Among 9 crystals that contain cobalt, the search looks for a formation energy of −0.4179 eV/atom, within 0.0200 eV/atom. Each candidate receives its own calculation with PBEsol in Quantum ESPRESSO. Each candidate already has a calculated mean nearest-neighbour distance from earlier work, listed here:

```
candidate,mean nearest-neighbour distance (Å)
Co4NiCu2Ir (P2/m),2.4800
CoCu3Ag (I4mm),2.5098
CoNi2Cu (P2/m),2.4421
Al7CoCu4 (Cmm2),2.4060
CoNi (Fd-3m),2.4469
Al3Co2 (P-3m1),2.3985
Al6CoRu3 (P3m1),2.4707
CoNi2Si6 (I4/mmm),2.3008
YCo4Ni (Cmmm),2.4462
```

In earlier results for crystals that contain cobalt, the formation energy is mostly higher when the mean nearest-neighbour distance is larger. The candidates are chosen with this in mind.

Starting with CoNi, the search obtains 0.0068 eV/atom.

The value is too high, so CoNi2Si6, with a smaller mean nearest-neighbour distance of 2.3008 Å, comes next and gives −0.5158 eV/atom.

That is too low, so the next candidate has a larger mean nearest-neighbour distance: Al3Co2, with a mean nearest-neighbour distance of 2.3985 Å. It gives −0.4265 eV/atom.

This crystal meets the target of −0.4179 eV/atom, so no further candidate follows.